## Selecting one of the crystals of space group P3m1 that contain carbon by its minimum optical phonon frequency

Target: a minimum optical phonon frequency of 157 cm⁻¹, within 5 cm⁻¹. Candidates: 8 crystals of space group P3m1 that contain carbon. Each is calculated with SevenNet-l3i5 in SevenNet 0.13.0, one at a time.

Earlier calculations give the bulk modulus for each candidate. These values are listed below.

```
candidate  bulk modulus (GPa)
TiAl2W3C2               180.3
NbCrC                   211.2
ZrWC                    191.8
HfSi7C8                 192.0
NbGeC2                  177.4
NbVC                    211.9
ZrMo3CN3                355.5
TiTa2V5C4               200.2
```

Earlier data on crystals of space group P3m1 that contain carbon show a trend. A higher bulk modulus mostly comes with a higher minimum optical phonon frequency.

First candidate: HfSi7C8. Result: 44 cm⁻¹. The value is below the target, so we pick a higher bulk modulus. NbVC has 211.9 GPa and gives 194 cm⁻¹. A linear estimate from the last two results gives a bulk modulus of about 207.0 GPa. The closest remaining candidate is NbCrC (211.2 GPa), which gives 156 cm⁻¹. This crystal is the one that was looked for.